Biaxial strain in the (010) plane and the band gap of BN (Fmm2)

The biaxial strain in the (010) plane required for BN (Fmm2) to have a band gap of 3.42 eV, within a tolerance of 0.01 eV, is found through a series of LDA calculations in ABINIT. Runs can be carried out at -3.6, -2.4, -1.2 and 0 %, and at no other setting.

The first run, at 0 %, gives 3.30 eV.

The value from the first run, made at the end of the available range, is too low. The search accordingly moves to the settings that remain on one side, beginning with -2.4 %, which gives 3.44 eV.

The target falls between the values obtained at -2.4 % and 0 %. A run at -1.2 %, which lies between these settings, yields 3.37 eV.

Between the neighbouring settings -2.4 % and -1.2 % the result passes the target of 3.42 eV, yet neither value is within the tolerance. The best available approximation is -2.4 %, which gives 3.44 eV. Linear interpolation places the target at roughly -2.1 %.